Among 13 crystals that contain sulfur, I looked for one with a band gap of 2.01 eV to within 0.09 eV. The calculations were done with B3LYP in VASP, one candidate at a time. These values were computed on structures that had already been relaxed with r2SCAN. Here are the candidates with their mean atomic masses, which are known in advance:

```
candidate   structure  mean atomic mass (u)
K5NaS3          P-62m                 34.96
Hg2TeS             Cm                140.21
Cd7Se3S4          R3m                 82.29
K5CuS3          P-62m                 39.47
Ge8Se5S3         C2/m                 67.00
Cd6Te3Se2S       P3m1                103.94
Cd8TeSe3S4       P3m1                 87.00
Al2CS           P-4m2                 24.51
Zn4Te2SeS        P3m1                 78.47
CdS            P6_3mc                 72.23
In4TeS3            Pm                 85.38
CuInS2          P-4m2                 60.62
K5LiS3          P-62m                 33.18
```

Earlier results for crystals that contain sulfur show that those with a higher mean atomic mass mostly have a smaller band gap, so I used that to guide the choice.

1. The first calculation, for Zn4Te2SeS, gave 1.58 eV.
2. The value is too low, so the next choice was CuInS2, whose mean atomic mass is lower at 60.62 u. It came out at 1.51 eV.
3. Against the rule of thumb, CuInS2 took the result further from the target. So the mean atomic mass is only part of the picture, and the search continues. Since the result is below the target, I moved to a lower mean atomic mass and took K5NaS3 (34.96 u), which gave 2.72 eV.
4. Drawing a straight line through the last two results, the target should lie near a mean atomic mass of 50.02 u. The closest remaining candidate is K5CuS3 (39.47 u), which gave 2.01 eV.

That matches the target of 2.01 eV within the tolerance, so this is the crystal I was looking for. It took four runs to find it.